Among 10 crystals that contain titanium, one with a formation energy of -0.70 eV/atom ± 0.06 eV/atom is sought. Each candidate is calculated in turn, using PBE in VASP. The mean nearest-neighbour distance of each candidate is known from earlier calculations:

| candidate | structure | mean nearest-neighbour distance (Å) |
|---|---|---|
| TiW | P4/mmm | 2.66 |
| TiMo | CsCl type | 2.74 |
| TiMnCd2O6 | P4/mmm | 2.05 |
| TiFeP | half-Heusler | 2.37 |
| Ti2RhRu | P4/mmm | 2.68 |
| TiRe | Cmmm | 2.65 |
| TiCo2 | P6_3/mmc | 2.46 |
| TiSi2GeN4O2 | P1 | 1.71 |
| TiTaAg2 | P2/m | 2.85 |
| TiS | rock salt | 2.48 |

Among crystals that contain titanium, a larger mean nearest-neighbour distance mostly goes with a higher formation energy, according to earlier results. The search uses this.

Starting with TiRe, the calculation gives -0.32 eV/atom. A candidate with a smaller mean nearest-neighbour distance should bring the value down. The next one is TiCo2, whose mean nearest-neighbour distance is 2.46 Å, and it gives -0.31 eV/atom. For TiCo2 the result moved the wrong way. This shows that mean nearest-neighbour distance alone does not determine the outcome. The search continues. A candidate with a smaller mean nearest-neighbour distance should bring the value down. The next one is TiFeP, whose mean nearest-neighbour distance is 2.37 Å, and it gives -0.70 eV/atom. With a target of -0.70 eV/atom, this crystal meets the criterion, and no further crystals are needed.